For AlRh (CsCl type), the density should come to 8.299 g/cm³, within 0.010 g/cm³. Calculations with PET-OMAD-S in UPET determine the pressure needed. Calculations are available only at the following settings: 0, 1.5, 3 and 6 GPa.

The first run, at 0 GPa, gives 8.235 g/cm³.
The value so far is too low. Since pressure raises the density, the next run moves to 3 GPa, which gives 8.362 g/cm³.
A straight line through the last two runs reaches the target at about 1.5 GPa. The nearest available setting is 1.5 GPa, which gives 8.300 g/cm³.
Here the result meets the tolerance, and the search ends.